This search looks among 12 crystals of space group R3m for one whose volume per atom is 14.081 Å³ within 0.800 Å³, calculating candidates one by one with r2SCAN in VASP 6.6.1.

The candidates and their known mean atomic mass are listed below.

| candidate | mean atomic mass (u) |
|---|---|
| CsBrO3 | 52.16 |
| Zn2TeS | 72.60 |
| LaY | 113.91 |
| AlGa4Sb5 | 91.47 |
| Cu3Ag3Sn2 | 93.96 |
| MgRuP2 | 46.83 |
| Hg2TeS | 140.21 |
| ZrVSiC | 45.57 |
| Zr3VC2N2 | 47.08 |
| Fe2Co2Pt | 84.93 |
| ZrHf2PC | 98.24 |
| In5Sb4P | 109.21 |

For crystals of space group R3m, earlier results indicate that the volume per atom is mostly larger where the mean atomic mass is higher, and the search made use of this.

For the first candidate, Hg2TeS, the calculation gives 30.751 Å³. The result is above the target, so Zn2TeS, with a lower mean atomic mass of 72.60 u, is calculated next and gives 23.970 Å³. To bring the result down, we choose a crystal with a lower mean atomic mass, MgRuP2 at 46.83 u, which gives 20.477 Å³. The value exceeds the target, so the next candidate has a lower mean atomic mass. This is ZrVSiC, with 45.57 u, and it gives 13.918 Å³. That places it within the tolerance, and the search concludes after four runs.